We search 10 crystals of three elements for one with a Debye temperature of 688.0 K within 7.0 K, calculating the Debye temperature with SevenNet-l3i5 in SevenNet for one candidate at a time. For each candidate, the volume per atom is known from earlier calculations and appears in the table below.

| candidate | volume per atom (Å³) |
|---|---|
| In2TlP3 (P3m1) | 26.898 |
| Nb3V3As2 (R32) | 15.428 |
| Zn7Se5S2 (R3m) | 22.654 |
| LiMg2Au (P-3m1) | 18.675 |
| Sc4InN5 (C2/m) | 11.820 |
| NbBiO4 (Cmmm) | 14.588 |
| LuTaO4 (Cmmm) | 13.010 |
| MoPb3O8 (Immm) | 14.729 |
| Sn2SN2 (Immm) | 17.502 |
| VAl2Ge (P4/mmm) | 14.996 |

The choice follows a trend from earlier results for crystals of three elements: those with a larger volume per atom mostly show a lower Debye temperature.

1. We start with MoPb3O8, whose Debye temperature comes out at 281.8 K.
2. This is too low, so we turn to a crystal with a smaller volume per atom: LuTaO4, with 13.010 Å³, gives 427.0 K.
3. To bring the value up, we select Sc4InN5, whose volume per atom of 11.820 Å³ is smaller, and obtain 687.9 K.

This crystal is the one sought, and the search ends.